This search looks for the thickness of a film with (001) faces at which BaO2 (I4/mmm) has a band gap of 2.78 eV, within 0.02 eV. Each run uses MS2 in VASP. Geometries were taken from a PBE relaxation done beforehand. Runs are available only at 3.5, 6.9, 10.4 and 13.8 Å.

Run one is at 13.8 Å and gives 2.75 eV.

The starting setting was the most extreme one available. Its value fell short of the target. Settings on the far side do not exist, so the search moved the other way. With 10.4 Å, the value is 2.79 eV. The target of 2.78 eV is reached within the tolerance. The search ends here after two runs.